# Effect of pressure on the minimum direct gap of Rb2S (antifluorite)

At which pressure does the minimum direct gap of Rb2S (antifluorite) equal 2.41 eV, within 0.05 eV? The question is answered by WC calculations in Elk. These calculations used structures relaxed in advance with PBE. No settings other than 0, 1.5, 3 and 6 GPa are accessible to calculation.

The search begins at 0 GPa, where the result is 2.31 eV. The value from the first run was too low, and that run already used an extreme setting. So the search can only go one way. 3 GPa comes next and gives 2.78 eV. The target lies between the results at 0 GPa and 3 GPa, so the next run is made at 1.5 GPa, between them. It gives 2.57 eV. No available setting met the tolerance. The target of 2.41 eV lies between the results for the neighbouring settings 0 GPa and 1.5 GPa, but neither falls within the tolerance. The closer of the two is 0 GPa, with 2.31 eV. Linear interpolation between the two results places the target at about 0.6 GPa.